**Selecting a crystal by maximum atomic spin moment among crystals that contain oxygen**

Question: which of the 14 crystals that contain oxygen has a maximum atomic spin moment of 1.3 μB, within 0.2 μB? The maximum atomic spin moment is calculated with LAK in VASP 6.6.1, one candidate at a time. All structures were first relaxed with PBE. Earlier calculations give the following values of density of states near the Fermi level for the candidates.

```
candidate  structure  DOS within 0.2 eV of the Fermi level (states/eV per atom)
BaHfTi2O6     P4/mmm                                                      0.438
LaFeSO2       P4/mmm                                                      0.259
MnWO4           Cmmm                                                      0.233
La2MoN2O2      P-6m2                                                      0.121
Ni2TeO        P2_1/m                                                      0.401
CaFe2PbO6     P4/mmm                                                      0.106
Sc2RuBiO6         R3                                                      0.433
Pr2CuO4       I4/mmm                                                      0.391
TaFeSn2O6     P4/mmm                                                      0.029
Al2TlCuO4      P-6m2                                                      0.128
Na4IrO4         I4/m                                                      0.578
BaCr2Bi2O     P4/mmm                                                      0.247
BaCo2Bi2O     P4/mmm                                                      0.479
Ca2TaFeO6     P4/mmm                                                      0.075
```

In earlier results for crystals that contain oxygen, the maximum atomic spin moment is mostly smaller where the density of states near the Fermi level is higher. This is used to select among the candidates.

1. Starting with Pr2CuO4, the maximum atomic spin moment comes out as 1.7 μB.
2. Too high. Next candidate, higher in density of states near the Fermi level: BaHfTi2O6 (0.438 states/eV per atom), with 0.4 μB.
3. A straight line through the last two results puts the target at a density of states near the Fermi level of about 0.405 states/eV per atom. Nearest among those left: Ni2TeO (0.401 states/eV per atom), which gives 1.3 μB.

This meets the target of 1.3 μB, so the search ends with this crystal.